The aim here is to find the strain along [001] under uniaxial stress that gives Cu3Au (Cu3Au type) a Fermi velocity of 8.983 ×10⁵ m/s, within 0.010 ×10⁵ m/s. I ran the calculations with r2SCAN in VASP 6.6.1. The available settings are 0, +1, +2 and +3 %. No runs are possible between or beyond these values.

My first run was at 0 %. It gave 9.079 ×10⁵ m/s. My first run used a setting at one end of the available range, and its value was already too high. That left only the settings on one side, so I ran +2 % next, which gave 8.864 ×10⁵ m/s. The last two runs put the target at about +0.9 % on a straight line. At +1 %, the nearest available setting, I got 8.980 ×10⁵ m/s. Since this lies within the tolerance, no further runs were needed. The search took three runs in total.